Here we search among crystals. There are 13 crystals that contain scandium to choose from. We want an effective electron mass of 0.334 mₑ (within 0.050 mₑ). Each calculation uses SIESTA 5.4.2 with vdW-DF-cx and covers one candidate. From earlier calculations, we have the following values of minimum direct gap.

| candidate | minimum direct gap (eV) |
|---|---|
| Sc2H3Br3 (R32) | 2.06 |
| Sc4GeTe7 (P-3m1) | 1.01 |
| ScInN2 (R3m) | 1.38 |
| KScH2F2 (R3m) | 3.49 |
| ScAlIn2N4 (Cmmm) | 0.92 |
| ScInO3 (C2/m) | 2.75 |
| Sc2HfGeO7 (Cm) | 4.49 |
| Sc2GeSnO7 (Cm) | 3.15 |
| ScGaCu2O4 (P-3m1) | 1.49 |
| Sc4ZnCdO8 (F-43m) | 3.08 |
| ScN (P6_3/mmc) | 1.10 |
| YSc6InN8 (Cmmm) | 0.39 |
| ScB2N3 (Fmm2) | 2.08 |

Among crystals that contain scandium, a larger minimum direct gap mostly goes with a larger effective electron mass. This guides our choice.

Candidate one is ScAlIn2N4, with a result of 0.144 mₑ. Since the value is too low, a crystal with a larger minimum direct gap is chosen next. This is ScN, with 1.10 eV, and it gives 0.342 mₑ. So this is the crystal that matches the target of 0.334 mₑ. The search ends.